For W3MoSe2S6 (Imm2), we seek the biaxial strain in the (010) plane giving a mean nearest-neighbour distance of 2.428 Å, with a tolerance of 0.001 Å, from GFN1-xTB calculations carried out in tblite. Calculations are available only at -2, -1, 0, +1 and +2 %.

At -2 %, the first calculation yields 2.422 Å.

It is known that stretching a crystal usually moves its atoms apart. As the result was too low, the search moved to -1 % and obtained 2.428 Å. The target of 2.428 Å is thus met within the tolerance, and the search stops here.